The transverse speed of sound of 16 crystals that contain indium is not yet known. One with 2.61 km/s, within 0.07 km/s, is wanted. They are calculated one at a time with PET-MAD-S 1.6 in UPET.

Earlier calculations give the mean nearest-neighbour distance for each candidate. They are listed below.

| candidate | structure | mean nearest-neighbour distance (Å) |
|---|---|---|
| Al2InN3 | Immm | 2.04 |
| In3Tl5C6 | Pm | 2.28 |
| Ga2In3N5 | C2/m | 2.14 |
| In5Sb4As | I-4m2 | 2.78 |
| AlGaIn2S6 | R3 | 2.42 |
| GaIn3Sb2P2 | Cmm2 | 2.55 |
| In2TeSe | R-3m | 3.00 |
| AlGaIn2P4 | Cm | 2.41 |
| Ga2In4Sb3As3 | Cm | 2.61 |
| AlIn2As2N | I-4m2 | 2.34 |
| LiY2Zn8In | Pmmm | 2.66 |
| Al3In3Sb4As2 | P3m1 | 2.62 |
| InAg7 | Fm-3m | 2.94 |
| AlGa4In2AuSb8 | Cm | 2.67 |
| InN | zinc blende | 2.16 |
| AlIn2Sb3 | I-4m2 | 2.76 |

Earlier results on crystals that contain indium give a trend. Where the mean nearest-neighbour distance is larger, the transverse speed of sound is mostly lower. The choice of candidate follows it. The first candidate is AlIn2Sb3. Its transverse speed of sound comes out at 2.08 km/s. The value is too low. So the next pick is GaIn3Sb2P2, whose mean nearest-neighbour distance is smaller, at 2.55 Å. It gives 2.25 km/s. By a straight line through the last two results, the target lies near a mean nearest-neighbour distance of 2.11 Å. Ga2In3N5 comes closest among the rest (2.14 Å) and gives 3.50 km/s. A straight line through the last two results reaches the target at a mean nearest-neighbour distance near 2.43 Å. The closest candidate still left is AlGaIn2S6 (2.42 Å), which gives 2.56 km/s. This is the crystal that was sought. The search ends.